Screening crystals that contain selenium for a target minimum direct gap

One candidate at a time, PBEsol calculations in CP2K 2026.2 give the minimum direct gap of 14 crystals that contain selenium, until one reaches 0.572 eV within 0.030 eV. The underlying structures come from a prior relaxation with r2SCAN. The mean atomic mass of each candidate is already known:

| candidate | structure | mean atomic mass (u) |
|---|---|---|
| Zn3SeS2 | P3m1 | 56.5 |
| MgZnCd2Se4 | Amm2 | 78.8 |
| LaScSe3 | Pnma | 84.2 |
| Zn2CdSe3 | Cmc2_1 | 80.0 |
| CdCu2SiTe3Se | Cm | 91.2 |
| Li2ZrSeO6 | R3 | 28.0 |
| CdHg5Se6 | P1 | 132.4 |
| LuAgSe2 | P2_12_12_1 | 110.2 |
| InPbAsSe | R3m | 119.0 |
| CdCu2SiSeS3 | Cm | 55.3 |
| LaCuSeO | P4/nmm | 74.4 |
| AlCuSeS | I2_12_12_1 | 50.4 |
| ZnPb3SeS3 | Pm | 107.8 |
| MgCd6Te6Se | Cm | 110.2 |

Earlier results for crystals that contain selenium show that those with a higher mean atomic mass mostly have a smaller minimum direct gap, which guides the choice.

LaCuSeO comes first and gives 1.421 eV. Since the value exceeds the target, InPbAsSe follows, with a higher mean atomic mass (119.0 u) and a result of 0.588 eV. With the target of 0.572 eV met within tolerance, this crystal ends the search. In total, two runs were made.